Target: a longitudinal speed of sound of 5.542 km/s, within 0.100 km/s, among 12 crystals that contain germanium. Calculations run one candidate at a time, with PET-OMat-S+D3(BJ) in UPET. Known volume per atom of the candidates, taken from earlier calculations:

```
candidate        structure  volume per atom (Å³)
Ba6GeO8              Fm-3m                  20.6
Hf2GeN4               Imma                  12.2
MgCdGe2P4              I-4                  22.0
Hf3Si6Ge3N16            P1                  12.3
SrScGeH              P-6m2                  20.2
MgGeAs2             Pna2_1                  24.6
Mg2GeSnN4               Pc                  12.9
Mg4SiGeSn2N8            P1                  12.6
Ca6GeO8              Fm-3m                  13.9
SiGeSnN4                Pm                  12.8
ZrPtGe        half-Heusler                  19.3
Cs3LiGe4              Pnma                  34.4
```

Among crystals that contain germanium, a larger volume per atom has mostly gone with a lower longitudinal speed of sound in earlier results, so that guides which candidate to try.

First candidate: Hf2GeN4, with a longitudinal speed of sound of 5.803 km/s.

The value lies above the target. A larger volume per atom is called for, and Ca6GeO8, at 13.9 Å³, gives 7.641 km/s.

For Ca6GeO8 the value moved away from the target, against the rule of thumb. The volume per atom alone does not decide, and the search continues. Since the value is too high, MgGeAs2 is tried next for its larger volume per atom of 24.6 Å³. It gives 4.644 km/s.

A straight line through the last two results puts the target at a volume per atom of about 21.4 Å³. Of those left, MgCdGe2P4 comes nearest (22.0 Å³) and gives 5.504 km/s.

Close enough to 5.542 km/s, so this crystal is the one looked for.